Which of 9 crystals of two elements comes to a maximum zone-centre phonon frequency without LO shift of 269.3 cm⁻¹, within 10.0 cm⁻¹, is found by calculating the candidates one after another with HSE06 in the unnamed plane-wave code.

The following table shows the mean atomic mass of each candidate, a property available before the search begins.

```
candidate,mean atomic mass (u)
MnN (zinc blende),34
VPt (Pmma),123
VGa (Cmcm),60
Ti5Cu3 (P4/mmm),54
WO3 (ReO3 type),58
GeO2 (Pbcn),35
V2Co (I4/mcm),54
TiPd7 (Fm-3m),99
Y2O3 (P-3m1),45
```

The choice of candidates is guided by what earlier results show for crystals of two elements: a higher mean atomic mass usually comes with a lower maximum zone-centre phonon frequency without LO shift.

We start with Y2O3. Its maximum zone-centre phonon frequency without LO shift is 504.4 cm⁻¹.

To bring the value down toward the target, we take TiPd7, with a higher mean atomic mass of 99 u. Its result is 235.9 cm⁻¹.

The result is below the target. Turning to a crystal with a lower mean atomic mass, we pick VGa (60 u) and get 323.9 cm⁻¹.

That is where the search ends without a match. Judging by the results so far and the rule that guided the search, the crystal we are after should have a mean atomic mass between 60 u and 99 u, yet none of the candidates not yet tried falls in that range. The closest result, 235.9 cm⁻¹, came from TiPd7.